The search concerned 10 crystals of space group I-4m2. An effective hole mass of 0.292 mₑ, with a tolerance of 0.070 mₑ, was to be found, and the candidates were calculated one at a time at the r2SCAN level with GPAW 26.7.0.

The table below gives the band gap of each candidate, as obtained in earlier calculations.

| candidate | band gap (eV) |
|---|---|
| Zn3SeS2 | 2.36 |
| ZrBN2Cl | 2.98 |
| Zn2CdS3 | 2.13 |
| NbAlSi2O8 | 3.66 |
| AlGa2AsP2 | 1.82 |
| TiBN2Cl | 1.55 |
| HfBN2Cl | 3.32 |
| Al2GaSbAs2 | 1.37 |
| YTaSiGeO8 | 3.91 |
| AlGa2SbP2 | 0.92 |

Among crystals of space group I-4m2, a larger band gap has mostly been found together with a larger effective hole mass in earlier results. The choice of the next candidate is guided by this.

The calculations began with HfBN2Cl, whose effective hole mass came out as 1.029 mₑ. A result above the target was obtained, so Zn3SeS2 was selected, having a smaller band gap of 2.36 eV. The calculation gave 0.384 mₑ. A linear estimate from the last two results placed the target at a band gap of about 2.22 eV. The nearest candidate left was Zn2CdS3 (2.13 eV), which gave 0.399 mₑ. Contrary to the rule of thumb, the result for Zn2CdS3 departed from the target. The band gap alone is thus insufficient as a guide, and the search was continued. Since the last result was too high, a candidate with a smaller band gap was taken. For AlGa2AsP2 (1.82 eV), 0.250 mₑ was obtained. This crystal is therefore the one that was sought, and the search is ended.